## Screening crystals of space group Cmcm for a target volume per atom

Target: a volume per atom of 15.3 Å³, within 0.6 Å³, among 13 crystals of space group Cmcm. Each candidate is calculated in turn using PET-OMAD-S in UPET 0.3.1.

Known values of mean atomic mass for all candidates are as follows.

```
candidate  mean atomic mass (u)
AgAu2Sn                     155
Pt6Si2Ge                    144
CsCu2Cl3                     61
ZrPt                        143
SrPd                         97
Sc3Co2Si3                    42
Mg3VN3                       24
WMoO5                        51
InAg2                       110
NaHg                        112
Al3CoNiCu                    44
PbSe                        143
Ti3Sn                        66
```

The choice is guided by earlier results for crystals of space group Cmcm: where the mean atomic mass is higher, the volume per atom is mostly larger too.

1. Candidate one is AgAu2Sn: 18.5 Å³.
2. Too high, so the search moves to a lower mean atomic mass and takes ZrPt, with 143 u. The result is 18.7 Å³.
3. The rule of thumb fails for ZrPt, whose result lies further from the target. The mean atomic mass is not the only factor. The search goes on. As the value is above the target, NaHg is chosen next for its lower mean atomic mass of 112 u. It yields 24.6 Å³.
4. Contrary to the rule of thumb, the result for NaHg moves away from the target, so the mean atomic mass is only a rough guide. The search continues. As the value is above the target, Sc3Co2Si3 is chosen next for its lower mean atomic mass of 42 u. It yields 15.1 Å³.

The result for Sc3Co2Si3, 15.1 Å³, meets the target of 15.3 Å³.